The aim of this series of runs is to find the strain along [001] under uniaxial stress at which the basal-plane lattice thermal conductivity at 300 K of ZnS (zinc blende) reaches 31.5 W/(m K), within 0.3 W/(m K). Each run is a PET-OMat-S calculation in UPET. Calculations in this data set can be run only at -3, -1.5, +1.5 and +3 %, and no intermediate settings are available.

Starting at -1.5 %, the value obtained is 34.9 W/(m K).

The result is too high, but one run cannot show which way the setting should change, so the next calculation is done at +1.5 %. It gives 31.4 W/(m K). The result falls within the tolerance around the target 31.5 W/(m K), which ended the search after two runs.